At which biaxial strain in the (010) plane does the mean nearest-neighbour distance of GeSn (C2/m) reach 2.712 Å, within 0.002 Å? This is answered by calculations with r2SCAN in VASP. For this question, the available settings are -3.6, -2.4, -1.2 and 0 % only.

We begin at 0 %, which yields 2.725 Å.

The current value is too high, and stretching a crystal usually moves its atoms apart. Accordingly, -1.2 % is chosen next. It gives 2.713 Å. Since this value is within the tolerance, no further run is needed. In total, the search took two runs.